At which pressure does the change in volume per atom of AlGa2Sb3 (Imm2) come to -7.52 %, to within 0.30 %? This question is addressed through PBE calculations carried out in VASP. The available settings are limited to 1.5, 3, 4.5 and 6 GPa, and calculations at intermediate values are not possible.

The initial run was made at 1.5 GPa and produced -2.94 %.

The first run used the setting at one end of the range, and its value came out too high. That leaves only the settings on one side, so 3 GPa is tried next. It gives -5.48 %.

A straight line through the last two runs reaches the target at about 4.2 GPa. The nearest available setting is 4.5 GPa, which gave -7.68 %.

The tolerance is met, and the search is accordingly closed.